Target: a shear modulus of 101.0 GPa within 7.0 GPa. Candidates: 12 crystals that contain titanium. Calculations: PET-OMAD-S, UPET, one at a time. For each candidate, the formation energy is already available from earlier calculations:

\begin{tabular}{lr}
\hline
candidate & formation energy (eV/atom) \\
\hline
Ti2PtW (P4/mmm) & -0.513 \\
Ti3NbSi4 (Pm) & -0.823 \\
TiAgIr2 (P4/mmm) & -0.312 \\
TiAl2WSn2 (Cc) & 0.008 \\
Zr2TiOs3 (P-3m1) & -0.522 \\
Ti4V3N7 (C2/m) & -1.631 \\
TiMo2 (I4/mmm) & -0.172 \\
TiNbAl6 (Cmmm) & -0.412 \\
ScTi2N3 (Immm) & -2.014 \\
Ti2TaB6 (R-3m) & -1.024 \\
HfTi3B8 (P6/mmm) & -1.090 \\
Ti2NbRu3 (Cmmm) & -0.558 \\
\hline
\end{tabular}

Trend for crystals that contain titanium from earlier results: higher formation energy, mostly lower shear modulus. The candidates are chosen accordingly. Starting with TiNbAl6, the shear modulus comes out as 87.7 GPa. Below the target, so the choice moves to a lower formation energy. Zr2TiOs3 (-0.522 eV/atom) gives 96.5 GPa. This crystal is the one sought, and the search ends.